Finding a target shear modulus among crystals that contain oxygen

The question is which of 11 crystals that contain oxygen has a shear modulus of 14.29 GPa, within 3.00 GPa. The shear modulus is calculated for one candidate at a time with SevenNet-0+D3(BJ) in SevenNet. From earlier calculations, the following values of formation energy are available for the candidates:

```
candidate             formation energy (eV/atom)
InAsO4 (P3_121)                           -1.389
Zr2N2O (I4/mmm)                           -2.016
AlGaCu2O4 (P-3m1)                         -1.746
Sb2AsPO8 (Pm)                             -1.642
Y2TaNbO8 (P-1)                            -3.174
MgCdGe2O6 (R3)                            -1.896
Sc2TiSiO7 (Cm)                            -3.308
BeO (zinc blende)                         -2.803
ScGa2Cu3O6 (C2/m)                         -1.708
In2SiGeO7 (Imma)                          -2.006
Ca12Bi2Sb3PO3 (Fmm2)                      -1.687
```

Previous calculations on crystals that contain oxygen mostly show a lower shear modulus for those with a higher formation energy. The search was guided accordingly.

The search is started with Ca12Bi2Sb3PO3. Its shear modulus is found to be 20.97 GPa. The result is above the target. Sb2AsPO8, whose formation energy is higher (-1.642 eV/atom), is calculated next, and 18.94 GPa is obtained. Since the value is too high, a higher formation energy is looked for. InAsO4 (-1.389 eV/atom) is chosen and gives 8.19 GPa. Search outcome: no match. According to the guiding rule and the values computed so far, the wanted crystal should have a formation energy in the range -1.642 eV/atom to -1.389 eV/atom. No candidate left untested falls within this range. The closest value, 18.94 GPa, was given by Sb2AsPO8.